# The biaxial strain in the (0001) plane at which Hf3V3Al6C10 (P-3m1) reaches the density I was after

Using MACE-MPA-0 in MACE, I looked for the biaxial strain in the (0001) plane at which the density of Hf3V3Al6C10 (P-3m1) equals 6.649 g/cm³ to within 0.010 g/cm³. The settings available to me were limited to -2.25, -1.5, -0.75 and 0 %.

I started at 0 % and got 6.593 g/cm³. So far the value was too low. It is well established that stretching a crystal usually lowers its density, so the next setting to try was -0.75 %, and it gave 6.656 g/cm³. Since this is within the tolerance, there was no need for another run.